Calculations with r2SCAN, performed in VASP, are used to locate the pressure at which Al2SbP (R3m) has a band gap of 0.63 eV, within 0.02 eV. Calculations are available only at the following settings: 0, 2, 4, 6 and 8 GPa.

An initial run is made at 0 GPa, and it gives 0.82 eV. With the extreme setting of the first run giving too high a result, every remaining candidate lay on a single side of it. Of these, 2 GPa was tried next, and the calculation returned 0.73 eV. The two latest results, joined by a straight line, suggest about 4.2 GPa. At 4 GPa, the closest available value, the calculation gives 0.63 eV. That is close enough to the target of 0.63 eV, so the search stops after three runs.